Debye temperature of TiB2 (P6/mmm) as a function of share of Ti replaced by Zr

At which share of Ti replaced by Zr does the Debye temperature of TiB2 (P6/mmm) come to 1009.95 K? The answer is found by calculations with PBEsol in VASP. A deviation of up to 10.00 K is accepted. The available settings are limited to 0, 33.3, 66.7 and 100 %.

The starting setting is 0 %. The calculated value there is 1230.51 K. With 66.7 %, the second run gives 1007.07 K. It is chosen because the first run, made at the end of the range, gave a value that is too high. Only one side of the range was left to search.

This meets the tolerance. The workflow ends the search. The exact target of 1009.95 K corresponds to about 65.8 %, interpolated from the runs.